Reaching a target volume per atom in Ga3In2As5 (Imm2) by adjusting the biaxial strain in the (001) plane

At what biaxial strain in the (001) plane does the volume per atom of Ga3In2As5 (Imm2) come to 25.54 Å³, within 0.03 Å³? Calculations with PBE in VASP answer this. The available settings are limited to -2.4, -1.6, -0.8 and 0 %.

The first calculation is done at 0 %. It comes out at 25.99 Å³. Our current value is too high, and stretching a crystal usually gives it more volume. The search therefore moves to -0.8 %, which gives 25.76 Å³. From a straight line through the previous two runs, the estimate is about -1.57 %. The next run is at -1.6 %, as near to it as we can get, giving 25.53 Å³. The result is close enough to the target, so we are done after three runs.